### Matching a required elastic constant C13 across crystals of space group P3m1 that contain arsenic

Using PBE in the unnamed plane-wave code, we calculated the elastic constant C13 for one candidate at a time in order to find which of 11 crystals of space group P3m1 that contain arsenic reaches 26.70 GPa within 1.00 GPa.

Values of mean nearest-neighbour distance for each candidate, taken from earlier calculations, are listed below.

\begin{tabular}{lr}
\hline
candidate & mean nearest-neighbour distance (Å) \\
\hline
Mg4SiSn3As8 & 2.523 \\
AlGa2SbAs2 & 2.517 \\
Ga2InAs2N & 2.287 \\
CsAu3AsCl & 2.664 \\
GaIn2As2P & 2.545 \\
AlGa2As2P & 2.436 \\
AlGaIn2As4 & 2.550 \\
GaInBAs3 & 2.325 \\
Ga2InAs2P & 2.496 \\
GaInAs2N4 & 2.014 \\
Al2B2AsPN2 & 1.790 \\
\hline
\end{tabular}

In previous work on crystals of space group P3m1 that contain arsenic, crystals with a larger mean nearest-neighbour distance were found for the most part to have a lower elastic constant C13. This observation informed the order in which candidates were examined. We began with GaInBAs3, for which the elastic constant C13 was calculated to be 34.48 GPa. With the result above the target, the search moved to AlGa2As2P, whose mean nearest-neighbour distance is larger at 2.436 Å, and obtained 31.21 GPa. A linear estimate based on the two latest results puts the target near a mean nearest-neighbour distance of 2.589 Å. The nearest remaining candidate is AlGaIn2As4, with 2.550 Å, which yielded 26.69 GPa. This crystal thus satisfies the target of 26.70 GPa and concludes the search.